Using MACE-MPA-0 in MACE, I searched for the pressure at which MgSnN2 (P3m1) has a change in volume per atom of -5.811 %, within 0.300 %. As for the grid, it covers 4, 8, 12 and 16 GPa and nothing in between, since no other settings could be run.

First try: 4 GPa, which gives -3.145 %.

With the first run at the end of the range already too high, the search could only move one way. Running 8 GPa gave -5.755 %.

That matches -5.811 % within tolerance, so the search is done.